We look for a density of states at the Fermi level of 1.33 states/eV per atom, to within 0.03 states/eV per atom, among 8 crystals of space group Fm-3m, calculating the candidates one by one with PBE in the unnamed code. From earlier calculations, the volume per atom of each candidate is already known, and the table below lists these values.

\begin{tabular}{lr}
\hline
candidate & volume per atom (Å³) \\
\hline
Ca2TiRuO6 & 11.80 \\
NiCu6Pt & 12.37 \\
TiRuPb2O6 & 12.54 \\
Cu6PtAs & 13.12 \\
Rb2MoCl6 & 30.06 \\
Cu6PdPt & 12.91 \\
Rb2TaCl6 & 30.47 \\
Ba2TiRuO6 & 13.01 \\
\hline
\end{tabular}

For crystals of space group Fm-3m, earlier results suggest that the density of states at the Fermi level is mostly higher where the volume per atom is larger. We let this guide the search. We start with Cu6PdPt, which gives 0.41 states/eV per atom. Since this falls short, the next candidate should have a larger volume per atom. We take Rb2TaCl6, with 30.47 Å³, and get 1.35 states/eV per atom. This is the crystal we were looking for, and the search ends here.